Which of 17 crystals that contain sulfur has a longitudinal speed of sound of 4.99 km/s, within 0.10 km/s? To answer this, PET-MAD-S 1.6+D3(BJ) calculations in UPET were run for one candidate at a time.

Each candidate's mean atomic mass was available in advance and is tabulated here.

```
candidate	mean atomic mass (u)
ZrHfSn2S8 (C2/m)	64
Na4SeS (Pmmn)	34
Hg3SeS2 (P3m1)	124
IrPS (Pmn2_1)	85
Al4Cu4TeSe3S4 (P1)	53
ZnCdGeS4 (Imma)	54
Ba5Sr3Zn4S12 (Pm)	66
CaCu2SiSeS3 (Cm)	46
In2SeS (Pmn2_1)	85
Cd3Hg2SeS4 (I-4m2)	95
ZnAlInS4 (I-4)	48
MgScS2I (I-4m2)	52
Be2GaCuS4 (I-42m)	35
TiSnS4 (I-4)	49
AlCd2AgS4 (I-42m)	61
AlGaAg2S4 (I-4)	55
Na8SeS3 (Pm-3m)	30
```

Among crystals that contain sulfur, a higher mean atomic mass had mostly gone with a lower longitudinal speed of sound in earlier results. The search used this as a guide, within crystals that contain sulfur only.

The first candidate was TiSnS4, with a calculated longitudinal speed of sound of 3.43 km/s.

Too low. A lower mean atomic mass was sought, and Na8SeS3, at 30 u, gave 5.00 km/s.

This was the crystal sought, and the search for 4.99 km/s ended after two runs.